## Share of P replaced by Sb and the mean nearest-neighbour distance of Ga2BP3 (Cc)

The target was a mean nearest-neighbour distance of 2.1141 Å, within 0.0200 Å, for Ga2BP3 (Cc), to be reached by choosing the share of P replaced by Sb. The calculations were done with PET-MAD-S 1.6 in UPET 0.3.1. The calculations could be set up only at the following settings: 0, 33.3, 50, 83.3 and 100 %.

The starting point was 100 %, where the value came out as 2.4113 Å. Because the first run had already used an extreme setting and its value was too high, the search could only move in one direction. The next run used 50 %, which gave 2.2156 Å. The straight line through the two latest points met the target at about 24 %. At 33.3 %, the nearest available setting, the result was 2.1761 Å. A linear estimate from the last two runs put the target at about 7 %, so the next run was at 0 %, the closest setting available. It gave 2.1075 Å. That value was close enough to 2.1141 Å, and the search stopped there, having taken four runs.